**A search over biaxial strain in the (0001) plane for a target strain normal to the plane in FeCoSi4 (R-3m)**

For FeCoSi4 (R-3m), we look for the biaxial strain in the (0001) plane that gives a strain normal to the plane of -1.17 %, accepting a deviation of 0.30 %. The runs are done with GPAW at the PBEsol level. Keep in mind that calculations are possible at -2.4, -1.2, +1.2 and +2.4 % and at no other settings.

The first run, at -1.2 %, gives 1.41 %. Known from physics: a crystal that is stretched in a plane usually gets thinner across it. With the current value too high, the search moves to +2.4 % and obtains -2.23 %.

The last two runs, joined by a straight line, point to roughly +1.4 %. At +1.2 %, the nearest setting available, the result is -1.20 %. With this, the target of -1.17 % is met within the tolerance, and the search stops.